At which biaxial strain in the (111) plane does the minimum direct gap of NaBr (rock salt) come to 3.878 eV, within 0.006 eV? I settle this with PBEsol calculations in FLEUR. The geometries had been relaxed with PBE before I ran these calculations. My calculations are restricted to the settings -1.5, -0.75, 0, +0.75 and +1.5 %, so I cannot evaluate any value in between.

My first calculation is at 0 %, with a result of 3.937 eV. Too high so far. Since a single point does not tell me the direction, I run at -0.75 % as well and obtain 3.941 eV. That was the wrong direction. Next I take +1.5 %, on the other side, with a result of 3.821 eV. A straight line through the last two runs reaches the target at about +0.43 %. The nearest available setting is +0.75 %, which gives 3.879 eV. With this the target is met, and I close the search after four runs.